Which of 9 crystals of space group Imm2 reaches a transverse speed of sound of 1.968 km/s within 0.100 km/s? I address this with MACE-MPA-0 calculations in MACE 0.3.16, one candidate after another.

From earlier calculations, I have the following values of volume per atom for the candidates.

| candidate | volume per atom (Å³) |
|---|---|
| MgCd4Te5 | 36.391 |
| AlB4AsP4 | 13.504 |
| HfPtSe2S2 | 22.944 |
| PdPtW | 15.321 |
| FeNiPt | 13.080 |
| TiSi2GeO8 | 9.092 |
| Mg3Te2Se | 31.587 |
| MnCrTe2 | 23.383 |
| Zn6CdO7 | 12.979 |

Earlier results for crystals of space group Imm2 show that those with a larger volume per atom mostly have a lower transverse speed of sound. I use this trend to guide the choice of the next candidate.

TiSi2GeO8 is calculated first and gives 5.735 km/s.

Too high. A crystal with a larger volume per atom comes next, namely MgCd4Te5 at 36.391 Å³, which gives 1.530 km/s.

From a linear estimate based on the last two results, I expect the target near a volume per atom of 33.547 Å³. The nearest remaining candidate is Mg3Te2Se, at 31.587 Å³, which yields 1.990 km/s.

This crystal is the one sought, as its value is close enough to 1.968 km/s to meet the tolerance.